Finding the pressure that gives In2PI (P-6m2) the wanted band gap

The question here is what pressure brings the band gap of In2PI (P-6m2) to 0.898 eV, to within 0.060 eV. Calculations with HSE06 in PySCF answer it. All structures come from an earlier relaxation with rev-vdW-DF2. For this check, the available settings are 0, 1, 2 and 4 GPa, so the answer has to come from one of those.

The first calculation, at 0 GPa, gives 1.264 eV. The value from the first run is too high, and that run used the end setting of the range. So the only settings worth trying are on the opposite side. With 2 GPa the result is 0.635 eV.

A linear estimate gives about 1.2 GPa. The closest available setting is 1 GPa, with 0.881 eV. Good enough. The search ends here, after three runs in total.